Among 12 crystals that contain phosphorus, a crystal with a Debye temperature of 151.8 K, within 10.0 K, is sought. The candidates are calculated individually with PBEsol in VASP 6.6.1.

The table below lists the volume per atom of each candidate, taken from previous calculations.

```
candidate             volume per atom (Å³)
CsCd4P3 (P4/mmm)                     25.23
B6SbAsP4 (C222)                      12.83
WP (NiAs type)                       14.26
YP (zinc blende)                     30.13
Mg2PCl (P-6m2)                       22.43
Ga4P3N (P-43m)                       17.61
WP2 (P-6m2)                          16.18
Al3Sb2P (Imm2)                       26.01
Mg6SbAs2P (Fmm2)                     24.31
LaSc3P4 (Pm-3m)                      20.49
Ga2In3P5 (Imm2)                      23.14
Sr2Ti2P2OF2 (I4/mmm)                 16.61
```

The selection is guided by a trend seen in earlier results for crystals that contain phosphorus: those with a larger volume per atom tend to have a lower Debye temperature. The first result, for CsCd4P3, is 203.0 K. Since the value exceeds the target, the next candidate has a larger volume per atom. This is Al3Sb2P (26.01 Å³), which yields 331.1 K. The value for Al3Sb2P runs counter to the rule of thumb, moving away from the target. Volume per atom is therefore not the sole guide, and further candidates are considered. Since the value exceeds the target, the next candidate has a larger volume per atom. This is YP (30.13 Å³), which yields 152.1 K. This candidate satisfies the target within the tolerance, which completes the search after three runs.